Here I looked for the thickness of a film with (10-10) faces that gives AlAs (wurtzite) a minimum direct gap of 2.04 eV, allowing a deviation of 0.01 eV. All runs used rSCAN in GPAW 26.7.0. The structures were not relaxed with the same method. That step had been done with r2SCAN beforehand. Keep in mind that we can only run the calculations at 3.5, 7, 10.5 and 14 Å, so the answer has to be one of those settings.

Starting at 10.5 Å, the value is 2.07 eV. The value is too high, but a single run cannot show which way the setting should change. A second run at 3.5 Å gives 2.92 eV. That was the wrong direction. On the other side, at 14 Å, the value is 2.05 eV. Since this is within the tolerance, the search is finished, with three runs in total.